### Pressure as a control on the mean nearest-neighbour distance of Ag (fcc)

We search for the pressure that brings the mean nearest-neighbour distance of Ag (fcc) to 2.76 Å, with a tolerance of 0.01 Å. Each run uses EAM in LAMMPS 22 Jul 2025. Only the settings 0, 5, 10, 15 and 20 GPa are available for runs.

Starting at 15 GPa gives 2.79 Å. It is known that pressure usually brings the atoms closer together. The value so far is too high, so the next run uses 20 GPa, with a result of 2.76 Å. This meets the target of 2.76 Å within the tolerance, and the search stops.